**Which of the crystals that contain gallium has the wanted band gap**

Which of 10 crystals that contain gallium has a band gap of 0.414 eV, within 0.060 eV? We calculate the band gap for one candidate at a time with LDA in CP2K. The table below lists the volume per atom of each candidate from earlier calculations.

| candidate | structure | volume per atom (Å³) |
|---|---|---|
| Ga8Se7S | P3m1 | 23.306 |
| YScGaN3 | I4mm | 11.741 |
| AlGa5P6 | P31m | 19.761 |
| Ga2InN3 | P6_3/mcm | 16.320 |
| AlGaInN3 | P3m1 | 12.176 |
| GaAl3As4 | P-4m2 | 22.300 |
| GaIn5Bi6 | P-4m2 | 28.281 |
| Y6GaPbBC | P4mm | 22.588 |
| Ga3BSb3N | Cm | 21.028 |
| LaYGa2O6 | R32 | 11.136 |

For crystals that contain gallium, earlier results link a larger volume per atom to a smaller band gap in most cases. The choice of candidates follows this rule. We start with GaAl3As4 and obtain a band gap of 1.485 eV. The value is too high. GaIn5Bi6, with a larger volume per atom of 28.281 Å³, comes next and gives 0.000 eV. We need a higher value and therefore a smaller volume per atom. The next candidate, Ga8Se7S (23.306 Å³), yields 0.742 eV. This search ends after three runs with no match for the target of 0.414 eV. By the search rule, the volume per atom of the wanted crystal should lie between 23.306 Å³ and 28.281 Å³. No candidate left on the list has a volume per atom there. The best result so far was that of Ga8Se7S, at 0.742 eV.